Calculations with PET-MAD-S 1.6 in UPET 0.3.1 were used to determine the strain along [11-20] under uniaxial stress for which GaAlSb2 (P3m1) reaches a uniaxial stress of -1.114 GPa, within 0.100 GPa. Calculations are available only at -1.5, -0.75, +0.75 and +1.5 %, so the answer is limited to these settings.

The search began at +0.75 %, where the value is 0.606 GPa. So far the result is too high. Because more stretching needs more tensile stress, the search continued with -0.75 % and obtained -0.580 GPa. From a straight line through the two latest points, the target should lie at about -1.43 %. The closest setting, -1.5 %, gives -1.183 GPa. The result falls within the tolerance, so no further runs are needed. In total the search took three runs.

Taken together, the runs described above are shown in the table below in the sequence in which they were done.

| strain (%) | uniaxial stress (GPa) |
|---|---|
| 0.75 | 0.606 |
| -0.75 | -0.580 |
| -1.5 | -1.183 |